Selecting from films that contain magnesium by their surface energies

The search concerns 12 films that contain magnesium, and the goal is a surface energy of 0.338 J/m², within 0.050 J/m². With PBE in the unnamed plane-wave code, the candidates are calculated one at a time. The table that follows lists the mean nearest-neighbour distance of each candidate, taken from earlier calculations.

| candidate | crystal structure | film | mean nearest-neighbour distance (Å) |
|---|---|---|---|
| MgZnO2(100) | Cmmm | 15.7 Å | 1.943 |
| MgHgS2(110) | P4/mmm | 8.1 Å | 2.644 |
| MgCdSe2(11-20) | R3m | 4.3 Å | 2.542 |
| MgTiTlAg(110) | F-43m | 12.0 Å | 2.863 |
| Mg2ZnO3(010) | Immm | 4.3 Å | 2.122 |
| Mg2ZnSi3N6(010) | Cm | 13.8 Å | 1.779 |
| MgGeO3(001) | C2/m | 11.5 Å | 1.809 |
| Mg2Sn2As3(11-20) | R3m | 10.1 Å | 2.655 |
| MgZn2Te3(11-20) | P3m1 | 6.7 Å | 2.654 |
| MgAlInO4(11-20) | R3m | 8.3 Å | 1.927 |
| MgZn3Cd2O6(10-10) | P31m | 10.2 Å | 1.986 |
| Mg3Zn2O5(001) | Immm | 15.1 Å | 2.092 |

Previous results for films that contain magnesium indicate that a larger mean nearest-neighbour distance mostly comes with a lower surface energy. Candidates are chosen with this in mind.

For MgGeO3(001), the first candidate, the calculation gives 1.206 J/m².

Since the value exceeds the target, the search moves to Mg2ZnO3(010), whose mean nearest-neighbour distance of 2.122 Å is larger. Its result is 0.777 J/m².

Fitting a straight line to the last two results gives about 2.442 Å as the mean nearest-neighbour distance for the target. With 2.542 Å, MgCdSe2(11-20) is the nearest candidate left, and it comes out at 0.290 J/m².

This crystal is the one sought, and the search ends after three runs.